The aim is to find a crystal among 14 crystals of three elements whose maximum zone-centre phonon frequency without LO shift is 371.9 cm⁻¹, accurate to 20.0 cm⁻¹. Candidates are run one at a time with optB88-vdW in CP2K 2026.2. Earlier calculations give the following volumes per atom for the candidates.

```json
[
  {"candidate": "YAl2Si2", "structure": "P-3m1", "volume per atom (Å³)": 20.16},
  {"candidate": "La2AlSi", "structure": "Amm2", "volume per atom (Å³)": 27.71},
  {"candidate": "HfWSe4", "structure": "Cm", "volume per atom (Å³)": 23.24},
  {"candidate": "Ga2SbAs", "structure": "P-4m2", "volume per atom (Å³)": 27.30},
  {"candidate": "AlCuO2", "structure": "P6_3/mmc", "volume per atom (Å³)": 10.24},
  {"candidate": "GeTeSe", "structure": "P3m1", "volume per atom (Å³)": 26.04},
  {"candidate": "Al3Ga2As5", "structure": "R3m", "volume per atom (Å³)": 23.77},
  {"candidate": "HfSnS4", "structure": "P-3m1", "volume per atom (Å³)": 22.95},
  {"candidate": "ZrGeN2", "structure": "R-3m", "volume per atom (Å³)": 13.35},
  {"candidate": "B2PN", "structure": "R3m", "volume per atom (Å³)": 8.91},
  {"candidate": "W3Te5S", "structure": "Cm", "volume per atom (Å³)": 26.03},
  {"candidate": "GeSeS", "structure": "P2/m", "volume per atom (Å³)": 22.14},
  {"candidate": "ZnGeS2", "structure": "P4mm", "volume per atom (Å³)": 21.80},
  {"candidate": "Hf3SeS5", "structure": "R3", "volume per atom (Å³)": 22.50}
]
```

For crystals of three elements, previous results suggest that the maximum zone-centre phonon frequency without LO shift is usually lower when the volume per atom is larger. This steers the search. The first candidate is Hf3SeS5, and its maximum zone-centre phonon frequency without LO shift comes out as 322.5 cm⁻¹. Since the value is too low, a crystal with a smaller volume per atom comes next. That is ZnGeS2, at 21.80 Å³, and it yields 298.9 cm⁻¹. With ZnGeS2, the result moves further from the target rather than closer, so the volume per atom alone cannot guide the search. We keep going. Since the value is too low, a crystal with a smaller volume per atom comes next. That is YAl2Si2, at 20.16 Å³, and it yields 369.3 cm⁻¹. This crystal is the one sought, which ends the search after three runs.